**Selecting among crystals of space group Amm2 by Young's modulus**

The search covers 14 crystals of space group Amm2 for a Young's modulus of 130.91 GPa ± 6.00 GPa. Each candidate is calculated separately with SevenNet-0 in SevenNet. Earlier calculations provide the following volumes per atom for the candidates.

| candidate | volume per atom (Å³) |
|---|---|
| Ba2NbInO6 | 15.28 |
| Hf3CoNiSi3 | 15.28 |
| Nb3Mo2CN4 | 10.87 |
| MnFe2Ni3B6 | 8.10 |
| Ga3InSb4 | 31.66 |
| CoIr3Ru2 | 13.86 |
| MgCd3Se2S2 | 27.27 |
| La2BC3 | 17.50 |
| IrMoO5 | 13.74 |
| HfTiPb2O6 | 13.95 |
| Ca8BiSb3O2 | 26.28 |
| BaCaSn2O6 | 14.09 |
| SrCaHf2O6 | 13.24 |
| MgHg3Se2S2 | 27.97 |

For crystals of space group Amm2, earlier results link a larger volume per atom to a lower Young's modulus in most cases. This trend guides which candidate comes next.

First run: Ca8BiSb3O2, giving 57.08 GPa.

To raise the value, La2BC3 (volume per atom 17.50 Å³, so smaller) is tried: 75.67 GPa.

SrCaHf2O6 follows, chosen for its smaller volume per atom of 13.24 Å³. Result: 166.74 GPa.

The result is above target. Next is Ba2NbInO6, with a larger volume per atom of 15.28 Å³, giving 132.48 GPa.

This is close enough to 130.91 GPa. The crystal sought has been found after four runs.